In this example, the question is which of 9 crystals of space group R-3m that contain sulfur has a mean nearest-neighbour distance of 2.6926 Å, within 0.0200 Å. We calculate the mean nearest-neighbour distance for one candidate at a time, using PBE in VASP. We already know the mean atomic mass of all candidates. It is listed below.

```
candidate  mean atomic mass (u)
VS                         41.5
Ge5Se3S2                   66.4
Zr4HfS10                   57.6
ZnPbS2                     84.2
Zr3PtS8                    60.4
Sn5Se3S2                   89.5
RbYS2                      59.6
Pb8TeSeS6                 128.5
Pb5Se3S2                  133.7
```

Earlier results for crystals of space group R-3m that contain sulfur show that those with a higher mean atomic mass mostly have a larger mean nearest-neighbour distance. We can use this to guide the choice.

As a first try, RbYS2 gives 2.9179 Å.

The value lies above the target. A crystal with a lower mean atomic mass is therefore next: VS, whose mean atomic mass is 41.5 u. It gives 2.5006 Å.

Using a straight line through the two latest results, the estimate is a mean atomic mass of about 49.8 u. Of the candidates left, Zr4HfS10 (57.6 u) is closest, and its result is 2.7010 Å.

Here we have found the crystal we wanted, after three runs.